Finding a crystal with a wanted effective electron mass among crystals that contain oxygen

The question was which of 15 crystals that contain oxygen has an effective electron mass of 0.67 mₑ, within 0.02 mₑ. The effective electron mass had to be calculated with PBE in VASP for one candidate at a time.

From earlier calculations, the minimum direct gap of every candidate is already known. The values are as follows.

| candidate | structure | minimum direct gap (eV) |
|---|---|---|
| BaCaTi2O6 | Amm2 | 2.62 |
| ZrGeO4 | P-42_1m | 2.34 |
| SnO2 | P6_322 | 1.98 |
| InB3O6 | C2 | 3.49 |
| BaTiSO2 | P4/mmm | 0.89 |
| Na6PbO5 | I4mm | 1.08 |
| GaInAg2O4 | P-6m2 | 0.99 |
| SiGe2PbO8 | P3 | 1.75 |
| Rb6ScAlO6 | Cm | 2.52 |
| MgZn4O5 | Cm | 1.06 |
| LaYCdO4 | I4mm | 2.11 |
| KLiTa2O6 | R3 | 2.71 |
| KScZr2O6 | P4/mmm | 1.98 |
| Cd2SeSO8 | Pm | 2.45 |
| SrCaTi2O6 | Fm-3m | 1.83 |

Among crystals that contain oxygen, a larger minimum direct gap has mostly gone together with a larger effective electron mass in earlier results, and this guided the search.

Starting with ZrGeO4, I obtained an effective electron mass of 0.55 mₑ.

As the value was too low, I moved to KLiTa2O6, whose minimum direct gap of 2.71 eV is larger. It gave 0.66 mₑ.

This is the crystal sought. The search took two runs in total.